This section looks for the biaxial strain in the (0001) plane at which the density of states near the Fermi level of Ta5Si3 (P6_3/mcm) comes to 0.650 states/eV per atom (to within 0.004 states/eV per atom). The calculations use PBE in VASP 6.6.1. A run may be requested at -2, -1, 0, +1 and +2 %, but not at any other setting.

The first run, at 0 %, gives 0.630 states/eV per atom. The value is too low. A single run cannot tell us in which direction to move, so we try -2 % next, which gives 0.587 states/eV per atom. A linear estimate from the last two runs puts the target at roughly +0.9 %. We therefore run at +1 %, the closest available setting, and obtain 0.650 states/eV per atom. This is within the tolerance of the target, and the search is complete.